We are looking for a formation energy of -1.9926 eV/atom, within 0.0800 eV/atom, among 17 crystals of space group Imm2. The formation energy is calculated for one crystal at a time, with PBE in VASP. From earlier calculations we already know the mean nearest-neighbour distance of every candidate:

```
candidate	mean nearest-neighbour distance (Å)
Zn3Ge3Sb4F4	2.290
HfMoN2	2.211
TiTa2CrO8	1.991
ZrHf4C2N3	2.265
MgAl2In2CdS8	2.485
YAlGaN3	2.101
Ga4InAs5	2.506
MgZn4Te4Se	2.646
Al4W4Bi3Sb	2.785
Ge3TeSeS	2.656
Ga5AsP4	2.391
Ga3In2As3N2	2.320
Si2GeSnO8	1.817
Zn2Cd3Te5	2.746
Zn4CdSe4S	2.454
Ta2Sn2Pb4O13	2.086
Sn3TeSeS	2.929
```

Among crystals of space group Imm2, a larger mean nearest-neighbour distance has mostly gone with a higher formation energy in earlier results, which tells us where to look.

First up is Sn3TeSeS, with a result of -0.3444 eV/atom. That's above the target. Next is Zn3Ge3Sb4F4, whose mean nearest-neighbour distance is smaller at 2.290 Å, and it gives -0.6572 eV/atom. Too high a result points to a smaller mean nearest-neighbour distance, and Si2GeSnO8, at 1.817 Å, is calculated next, yielding -2.0303 eV/atom. So this crystal is the one we were looking for.